## Adjusting the pressure to reach a target minimum direct gap in AlP (zinc blende)

At which pressure does the minimum direct gap of AlP (zinc blende) come to 3.26 eV, within 0.01 eV? This is found out here by a series of calculations with WC, carried out in FLEUR MaX-R8.1. A different method, PBE, had been used to relax the crystal structures before these calculations were made. For this question, the settings at which runs can be carried out are 0, 1, 2 and 3 GPa, and no others.

First, the calculation is run at 0 GPa, giving 2.97 eV. The search was started at an extreme setting, and the result came out too low. Only one direction is left open. With 2 GPa, the next run yields 3.16 eV.

The next setting is found with a straight line through the last two runs, which meets the target at about 3.1 GPa. At 3 GPa, the nearest setting available, a value of 3.25 eV is obtained. The difference from the target, 3.26 eV, is now within the tolerance, so the search can be ended.